Using PBE in VASP, we seek the strain along [110] under uniaxial stress for which the volume per atom of Na4SnS4 (P-42_1c) comes to 24.199 Å³, allowing a tolerance of 0.030 Å³. Because the runs could be performed only at -2, -1, 0, +1 and +2 %, the search for the wanted value is restricted to these settings.

We begin at 0 %, which yields 24.502 Å³. The value so far was too high. Because stretching a crystal usually gives it more volume, the next run used −1 %, which gave 24.346 Å³. A linear estimate from the last two runs points to about −1.9 %, so we run at −2 %, the closest available setting, and obtain 24.199 Å³. The value is therefore acceptable, and the search concludes after three runs in total.